**Matching a target minimum direct gap across crystals that contain zinc**

This search asks which of 10 crystals that contain zinc has a minimum direct gap of 5.8 eV, within 0.2 eV. We calculate the minimum direct gap with evGW@r2SCAN in VASP, one candidate at a time. The calculations start from structures already relaxed with r2SCAN. We already know the mean atomic mass of every candidate, as the following table shows.

```
candidate  structure  mean atomic mass (u)
ZnSiO3           R-3                 28.29
Mg2ZnCdO4       P3m1                 36.30
ZnBeTeSe        Pmm2                 70.24
ZnPbSe2       Pmn2_1                107.63
ZnAlAsSe         R3m                 61.56
ZnGeO3           R-3                 37.20
ZnS           P6_3mc                 48.72
ZnHgSe2       Pmn2_1                105.98
ZnSnO3           R-3                 46.42
ZnSnP2         P-4m2                 61.51
```

Among crystals that contain zinc, a higher mean atomic mass mostly goes with a smaller minimum direct gap, according to earlier results. The search uses this to pick candidates. First, we calculate ZnSnO3 and obtain 4.2 eV. That is too low, so the next candidate has a lower mean atomic mass: ZnSiO3, at 28.29 u. It gives 7.6 eV. A linear estimate through the last two results gives a mean atomic mass of about 37.89 u for the target. ZnGeO3, at 37.20 u, comes closest among those left and yields 5.7 eV. The result falls within the tolerance of the target, so this crystal is the one sought, found after three runs.